This search targets an ionisation energy of 3.250 eV (within 0.100 eV) among 14 films with (11-20) faces. I calculate candidates one by one with PBE in SIESTA 5.4.2.

From earlier calculations, I have the following values of band gap for the candidates.

| candidate | crystal structure | film | band gap (eV) |
|---|---|---|---|
| ZrSiC2(11-20) | R3m | 6.6 Å | 0.691 |
| LaLu2YO6(11-20) | – | 8 Å, Y at the surface | 2.821 |
| SiGe(11-20) | R-3m | 5.9 Å, H-capped | 1.482 |
| Ge2Sn(11-20) | P-3m1 | 8.6 Å, H-capped | 0.629 |
| InCuSeS(11-20) | R3m | 4.0 Å | 1.530 |
| K3BrCl2(11-20) | P-6m2 | 4.5 Å | 5.084 |
| NaSbSeS(11-20) | R3m | 4.1 Å | 1.867 |
| GaBAs2(11-20) | P3m1 | 9.3 Å | 0.837 |
| Mg4CdS5(11-20) | R3m | 6.1 Å | 2.755 |
| GaP(11-20) | wurtzite | 7.8 Å | 1.783 |
| Cs4PBr(11-20) | R-3m | 12.5 Å | 0.175 |
| ScGaIn2O6(11-20) | P-6m2 | 5.1 Å | 1.542 |
| BN(11-20) | wurtzite | 12.8 Å | 4.068 |
| Na3Ag2Cl5(11-20) | R-3m | 6.1 Å | 2.604 |

Among films with (11-20) faces, a larger band gap has mostly gone with a higher ionisation energy in earlier results, and I rely on this to choose among the candidates.

The first candidate is K3BrCl2(11-20), for which I obtain 6.050 eV. With the result above the target, I move to Na3Ag2Cl5(11-20), whose band gap of 2.604 eV is smaller. The calculation gives 5.146 eV. The result exceeds the target. I therefore choose ZrSiC2(11-20), whose band gap is smaller at 0.691 eV, and obtain 3.306 eV. This crystal matches the target of 3.250 eV within the tolerance, so it is the one I was looking for. The search took three runs.